# Searching among crystals of two elements for a chosen band gap

Among 11 crystals of two elements, I looked for one with a band gap of 7.68 eV within 0.30 eV, calculating the band gap with G0W0@PBEsol in VASP 6.6.1 for one candidate at a time. Before these calculations, I had relaxed all structures with PBE. The following table lists the mean atomic mass, already known for every candidate.

```
candidate           mean atomic mass (u)
NaCl (rock salt)                      29
BaSe (rock salt)                     108
KF (rock salt)                        29
ZrO2 (fluorite)                       41
LiCl (zinc blende)                    21
BaTe (rock salt)                     132
BaS (rock salt)                       85
SiGe (Cm)                             50
SnC (zinc blende)                     65
BaO (rock salt)                       77
ZnS (P6_3mc)                          49
```

Among crystals of two elements, a higher mean atomic mass has in earlier calculations mostly gone together with a smaller band gap, and I relied on this to choose the next candidate.

The first candidate was BaO, for which I obtained a band gap of 3.37 eV. The result lies below the target, which calls for a lower mean atomic mass. I took NaCl, at 29 u, and its calculation gave 7.68 eV. This crystal is therefore the one I was looking for.